Tuning the mean nearest-neighbour distance of Mg2TeS (P3m1) by share of Mg replaced by Zn

Goal: find the share of Mg replaced by Zn at which the mean nearest-neighbour distance of Mg2TeS (P3m1) reaches 2.40 Å, within 0.01 Å. Calculated with PET-OMAD-S in UPET. The available settings are 0, 33.3, 66.7, 83.3 and 100 %. Nothing in between can be run.

Initial setting 83.3 %. Got 2.43 Å.
Value too high so far. Direction unknown, so tried 100 %. Got 2.40 Å.
That is within the tolerance. We stop here.